Calculations with SevenNet-0, performed in SevenNet, are used to locate the pressure at which Si2GeSnO8 (Imm2) has a lattice parameter c of 5.7866 Å, within 0.0030 Å. Calculations are available only at the following settings: 0, 5, 10 and 15 GPa.

The first run, at 0 GPa, gives 5.8069 Å. It is well established that pressure usually shortens the lattice parameters. As the current result was too high, the setting 10 GPa was the sensible next choice, and it returned 5.7693 Å. Drawing a straight line through the last two points places the target near 5.4 GPa. The run is made at 5 GPa, the nearest possible setting, and returns 5.7884 Å. The result falls within the tolerance, which concludes the search.